La2YAl3O9 (Cmmm): setting the lattice parameter b by pressure

For La2YAl3O9 (Cmmm), the question is which pressure gives a lattice parameter b of 15.5994 Å, to within 0.0100 Å. It is answered with PBEsol calculations in VASP 6.6.1. The choice of setting is confined to 0, 3, 6 and 12 GPa.

The search starts at 0 GPa, which gives 15.8625 Å.
So far the value is too high. It is known that pressure usually shortens the lattice parameters. Accordingly, 6 GPa is tried next and gives 15.7217 Å.
A linear estimate from the last two runs puts the target near 11.2 GPa. The closest setting available, 12 GPa, gives 15.5958 Å.
This is within the tolerance, so the search ends.